Calculations with PET-OMat-S in UPET 0.3.1 serve to find the share of Au replaced by Pt that brings the volume per atom of AgAu4 (P-1) to 16.418 Å³, to within 0.090 Å³. Calculations are available only at 0, 25, 62.5, 75 and 100 %, so the answer must be chosen from these settings.

A first calculation at 62.5 % yields 16.624 Å³. The result lies above the target, but one run cannot tell which way the setting should move. A run at 0 % gives 17.921 Å³. A linear estimate places the target at about 72 %. At 75 %, the nearest available setting, the result is 16.403 Å³. The result is within the tolerance, which ends the search after three runs.